Selection of a crystal from crystals of space group Cmc2_1 by its effective hole mass

The question is which of 12 crystals of space group Cmc2_1 has an effective hole mass of 0.25 mₑ, within 0.05 mₑ. The effective hole mass is calculated with r2SCAN in VASP 6.6.1, one candidate at a time.

The following table gives the minimum direct gap of the candidates. These values come from earlier calculations.

```
candidate	minimum direct gap (eV)
Li2S3	2.3
Zn2CdS3	2.3
BaSrZnP2	1.1
La2Ti2O7	3.5
Mg2PbSe2S	2.8
BaSrCdP2	1.3
MgCd2Se3	1.7
BaSrHgP2	0.7
Cd3TeSe2	0.7
Pb3IF5	3.9
Ga3As2P	1.3
Al3As2P	2.5
```

Earlier results cover crystals of space group Cmc2_1. Within this group, the effective hole mass is mostly larger when the minimum direct gap is larger. This trend guides the next choice.

The search starts with Al3As2P. The calculated effective hole mass is 0.38 mₑ.

Too high. The next pick is Li2S3, whose minimum direct gap is smaller, at 2.3 eV. It gives 1.34 mₑ.

Against expectation, Li2S3 moved the result away from the target. The minimum direct gap does not explain everything. Since the value is too high, BaSrZnP2 follows. Its minimum direct gap of 1.1 eV is smaller. The calculation gives 0.38 mₑ.

Since the value is too high, BaSrHgP2 follows. Its minimum direct gap of 0.7 eV is smaller. The calculation gives 0.30 mₑ.

This crystal matches the target of 0.25 mₑ. The search is complete after four runs.